The ionisation energy of films that contain nitrogen: locating a match

We look for a crystal with an ionisation energy of 6.842 eV within 0.070 eV among 8 films that contain nitrogen. Each candidate gets its own r2SCAN+rVV10 calculation in VASP. Before these calculations, r2SCAN relaxes the crystal structures. The table below lists the band gap for each candidate, taken from earlier calculations.

```
candidate      crystal structure    film  band gap (eV)
ZnSiN2(11-20)               P3m1   9.1 Å           1.37
KCSN(010)                   Pbcm  16.4 Å           4.58
Mg2TaN3(010)                C2/m  13.9 Å           0.55
BN(110)              zinc blende   7.6 Å           3.04
HfMoN2O2(001)               C2/m  13.0 Å           1.47
Sn3N4(0001)               P6_3/m   8.6 Å           0.30
Ga2AsN(11-20)                R3m   3.6 Å           2.36
NaCNO(11-20)                 R3m   3.5 Å           5.57
```

Earlier results on films that contain nitrogen guide the search. In that group, crystals whose band gap is larger mostly have a higher ionisation energy. KCSN(010) comes first. Its ionisation energy is 6.194 eV. Since the value is too low, we choose NaCNO(11-20), with a larger band gap of 5.57 eV, and obtain 6.887 eV. With this the target 6.842 eV is reached, and this crystal is our answer. The search uses two runs.